We look for the number of layers that brings the band gap of ZrS2 (CdI2 type) to 1.03 eV, with a tolerance of 0.01 eV, using PBEsol calculations in FLEUR. Before these calculations, all structures were relaxed using PBE+D3(BJ). The runs are restricted to 1, 2, 3 and 5 layers, and no other settings can be used.

We start at 3 layers, which gives 0.89 eV.

This lies below the target, and one point alone does not tell us which way to move. At 5 layers we obtain 0.75 eV.

This was the wrong direction. A run at 2 layers, on the other side, yields 0.93 eV.

The direction was right but the step too short, so we continue to 1 layer, which gives 1.03 eV.

That is within the tolerance, so the search finishes after four runs.